### Tuning the density of ZnSiN2 (P3m1) through the strain along [1-100] under uniaxial stress

This search seeks the strain along [1-100] under uniaxial stress for which the density of ZnSiN2 (P3m1) equals 4.794 g/cm³ within 0.004 g/cm³. All runs are PBEsol calculations in SIESTA 5.4.2. Only the settings -1.6, -0.8, 0, +0.8 and +1.6 % are available for calculation.

A first calculation at −0.8 % gives 4.833 g/cm³.

The last result was too high. The relevant physical fact is that stretching a crystal usually lowers its density. Accordingly, +0.8 % was chosen next. This run gave 4.794 g/cm³. The deviation from 4.794 g/cm³ is within the tolerance. In total, the search took two runs.